The aim is to find the shear strain between [001] and [010] for which WMo3C4 (Imm2) has a mean nearest-neighbour distance of 2.1674 Å, with a tolerance of 0.0020 Å. Each run is a calculation with PBEsol in the unnamed plane-wave code. Keep in mind that runs exist for 0, +1.5, +3 and +4.5 % only.

At 0 %, the first run gives 2.1805 Å. The first run was made at an extreme setting, and the result was above the target. Only one side of the range is left to try. With +1.5 % the value is 2.1676 Å. The result lies within the tolerance, and no further runs are needed.